Using UPET at the PET-MAD-S 1.6 level, I search for the pressure that brings the lattice parameter b of Hf4Ti4CN7 (Amm2) to 8.64 Å, with a tolerance of 0.01 Å. I could only run calculations at 0, 5, 10 and 20 GPa, so the answer is restricted to these settings.

At 0 GPa, the first calculation yields 8.85 Å. At this point my result was too high. It is known that pressure usually shortens the lattice parameters, so the next setting I chose was 5 GPa, and it yielded 8.79 Å. Drawing a straight line through the two most recent results, I place the target at about 17.5 GPa. The calculation at 20 GPa, the closest setting available, yields 8.63 Å. The result agrees with 8.64 Å within the tolerance, which concluded the search. In total I made three runs.